Calculations with SevenNet-0 in SevenNet are used to determine the biaxial strain in the (0001) plane at which WC (WC type) has a density of 14.812 g/cm³, within 0.030 g/cm³. Calculations are available only at 0, +1, +2 and +3 %, so the question can be answered only for these settings.

The search begins at +1 %, where the result is 15.182 g/cm³. As the result is too high and stretching a crystal usually lowers its density, the search moves to +2 %. That run gives 14.996 g/cm³. A straight line through the last two runs reaches the target at about +3.0 %. The nearest available setting is +3 %, which gives 14.816 g/cm³. With this value inside the tolerance, no further runs are needed.